### Which of the crystals of three elements has the wanted net spin moment per atom: work so far

This search covers 13 crystals of three elements. The aim is a net spin moment per atom of 0.7 μB, with a tolerance of 0.1 μB, and the net spin moment per atom is computed with vdW-DF-cx in SIESTA for one candidate at a time. Before these calculations, the structures had already been relaxed with PBE. For each candidate, the density of states near the Fermi level is known from previous calculations, as listed below.

| candidate | structure | DOS within 0.2 eV of the Fermi level (states/eV per atom) |
|---|---|---|
| Cr3Fe3Sn2 | P-6m2 | 0.72 |
| FeCuRe2 | Pmm2 | 0.78 |
| CaMnSe3 | I4/mcm | 0.33 |
| CoNiPt | P2/m | 1.19 |
| AlCoCu2 | Cmmm | 0.68 |
| CrFe3O6 | R3 | 0.63 |
| TiFe3O6 | R3 | 0.61 |
| Mn3CoSi4 | R3 | 0.73 |
| BaMnSb2 | I4/mmm | 0.78 |
| Al5CoAg2 | P-3m1 | 0.45 |
| Mn3Co3Ge2 | Amm2 | 1.14 |
| Mn3Ni3Ge2 | Amm2 | 1.00 |
| Fe3Ni4Hg | Pmmm | 0.81 |

Within crystals of three elements, earlier results link a higher density of states near the Fermi level to a larger net spin moment per atom in most cases. This relation shapes the choice of candidates.

Our first calculation was for CaMnSe3. Its net spin moment per atom is 0.0 μB.

Too low. We therefore moved to a higher density of states near the Fermi level and took Mn3CoSi4, with 0.73 states/eV per atom. It yields 0.2 μB.

The result is below the target, which points to a crystal with a higher density of states near the Fermi level. Next is Mn3Ni3Ge2 (1.00 states/eV per atom), giving 0.8 μB.

This is within the tolerance, so this crystal is the one sought.